Among 15 crystals that contain rhodium, one with a maximum atomic spin moment of 3.80 μB within 0.20 μB is sought. PBE+U calculations in VASP, one candidate at a time.

From previous calculations, the candidates have the following volumes per atom:

| candidate | structure | volume per atom (Å³) |
|---|---|---|
| LiNiRhF6 | P4_2nm | 11.4 |
| CoRh3O6 | Amm2 | 11.2 |
| Mg3FeRh8O16 | Cm | 11.5 |
| GdRh4B4 | P4_2/nmc | 11.9 |
| Sr4MnRhO8 | P4/mmm | 13.7 |
| Eu2In6RhPb2 | P4/mmm | 26.7 |
| Gd2FeRh5B2 | P4/mbm | 14.6 |
| RbFeRhF6 | Imma | 16.4 |
| Ba3VRh2O9 | P6_3/mmc | 13.4 |
| Mg3NiRhO6 | R-3c | 11.3 |
| EuRh9Ge4 | I4/mcm | 16.2 |
| Ba3NiRhO6 | R-3c | 15.4 |
| Sr6Cr2Rh3O15 | R32 | 14.0 |
| Gd2CdRh2Sn3 | Cmcm | 23.1 |
| Gd3Ga2Rh2 | Pbcm | 21.8 |

Earlier results for crystals that contain rhodium show that a larger volume per atom mostly goes with a larger maximum atomic spin moment. This guides the choice of candidates.

Starting with LiNiRhF6: maximum atomic spin moment 1.84 μB. Since the result falls short, the next pick has a larger volume per atom: Ba3NiRhO6 at 15.4 Å³, yielding 1.76 μB. For Ba3NiRhO6 the value went the wrong way, so volume per atom is not the only factor. Continuing. Since the result falls short, the next pick has a larger volume per atom: Gd3Ga2Rh2 at 21.8 Å³, yielding 6.95 μB. Linear estimate: volume per atom of about 17.9 Å³. Closest remaining candidate RbFeRhF6 (16.4 Å³) gives 3.79 μB. Match found after four runs: this crystal meets 3.80 μB within tolerance.